# Matching a target surface energy within a set of films with (10-10) faces

The goal is a surface energy of 0.95 J/m², within 0.08 J/m², among 11 films with (10-10) faces. The candidates are calculated one by one with r2SCAN in VASP.

We start from the mean nearest-neighbour distance of each candidate, which earlier calculations provide, as shown in the following table.

| candidate | crystal structure | film | mean nearest-neighbour distance (Å) |
|---|---|---|---|
| NiAs(10-10) | NiAs type | 9.4 Å | 2.3672 |
| CoCuSn2(10-10) | P-3m1 | 3.4 Å | 2.5627 |
| Ta2C(10-10) | CdI2 type | 10.7 Å | 2.1551 |
| InSb(10-10) | wurtzite | 11.9 Å | 2.8100 |
| NiRuSi(10-10) | P-62m | 11.5 Å | 2.3747 |
| Sc2CO(10-10) | R-3m | 3.7 Å | 2.0930 |
| Cs2ScCoBr6(10-10) | P-3m1 | 19.7 Å | 2.8692 |
| TiGaNi(10-10) | P-62m | 5.8 Å | 2.4633 |
| AlGa5N6(10-10) | P31m | 4.8 Å | 1.8610 |
| AlAs(10-10) | wurtzite | 14.0 Å | 2.4240 |
| BP(10-10) | wurtzite | 13.8 Å | 1.9229 |

Earlier results for films with (10-10) faces show that those with a larger mean nearest-neighbour distance mostly have a lower surface energy, and this guides which candidate to try next. The search begins with Sc2CO(10-10), at 2.36 J/m². That is too high, so a crystal with a larger mean nearest-neighbour distance is next: CoCuSn2(10-10), whose mean nearest-neighbour distance is 2.5627 Å. It gives 0.92 J/m². This crystal therefore fulfils the search, which ends after two runs.